## A search for maximum atomic spin moment among crystals of space group Pnma

This search uses PBE+U in VASP to calculate the maximum atomic spin moment of 10 crystals of space group Pnma, one at a time, until one comes to 2.8 μB within 0.2 μB. The table below shows each candidate's volume per atom, as found in earlier calculations.

```
candidate  volume per atom (Å³)
EuZnAl                     23.5
EuAg2Te2                   29.0
CsRbCoF4                   21.8
Mn2TlO4                    13.6
BaGdGe                     32.4
MnAlGeO4                   11.8
EuInPd                     24.9
ZnFeGeO4                   11.9
VCuAgO4                    12.6
CrHgO2                     14.4
```

Earlier results for crystals of space group Pnma show that those with a larger volume per atom mostly have a larger maximum atomic spin moment, which helps guide the choice.

For the first candidate, BaGdGe, the calculated maximum atomic spin moment is 7.1 μB. Too high, so the next pick has a smaller volume per atom. That is CrHgO2, at 14.4 Å³, and it comes out at 3.0 μB. That is a match, which ends the search after two runs.